Search over share of Ba replaced by Sr for a target band gap in BaSnO3 (cubic perovskite)

The question addressed here is what share of Ba replaced by Sr gives BaSnO3 (cubic perovskite) a band gap of 0.77 eV, within 0.03 eV. It is answered by a sequence of AM05 calculations in VASP 6.6.1. The structural parameters on which these values rest were obtained in an earlier relaxation with PBE. Calculations are available only at the following settings: 0, 33.3, 66.7 and 100 %.

A first calculation at 33.3 % returns 0.59 eV. Being too low, this value calls for a second run, since the direction cannot be inferred from one point. At 66.7 % the result is 0.79 eV. The deviation from the target is within the tolerance, and the search stops here. By interpolation between the results, the setting for exactly 0.77 eV is estimated at about 63.4 %.